Target defect formation energy within a set of point defects in crystals that contain oxygen

This section searches 10 point defects in crystals that contain oxygen for one with a defect formation energy of 3.778 eV within 0.700 eV. Each candidate's defect formation energy is calculated in turn with PBEsol, using SIESTA.

Earlier calculations give the following values of outward shift of the neighbours for the candidates.

```
candidate	crystal structure	defect	mean outward shift of neighbours (Å)
Hf2SiSnO8	I-4m2	Hf vacancy (4-fold site), cell of 23 atoms	-0.05
LiO	P-62m	Li vacancy (site 1 of 2), cell of 35 atoms	0.07
MgZnO2	R-3m	O vacancy, −3% biaxial strain in the (0001) plane, cell of 27 atoms	-0.06
Li2O	R-3m	Li vacancy, +1.6% biaxial strain in the (111) plane, cell of 23 atoms	0.09
LiInO	P4/mmm	O vacancy, −1.5% biaxial strain in the (001) plane, cell of 23 atoms	0.15
BiSbAs2O10	P-1	Sb-on-As antisite, cell of 28 atoms	0.18
Ca3SnO	Pm-3m	Sn vacancy, cell of 34 atoms	0.04
TaNbO5	Pmm2	Nb-on-Ta antisite, cell of 28 atoms	0.00
SnSiO4	Cmmm	O vacancy (3-fold site), +0.8% biaxial strain in the (001) plane, cell of 23 atoms	-0.13
WO3	ReO3 type	W vacancy, cell of 31 atoms	0.02
```

Previous results show a tendency, within point defects in crystals that contain oxygen, for a larger outward shift of the neighbours to go with a lower defect formation energy. This informs the order in which candidates are examined.

1. The search starts with the Li vacancy in Li2O, which gives 0.827 eV.
2. The value falls short of the target, so the next candidate should have a smaller outward shift of the neighbours. The Li vacancy in LiO, at 0.07 Å, gives 3.425 eV.

This meets the target of 3.778 eV to within tolerance, and the search among the crystals ends.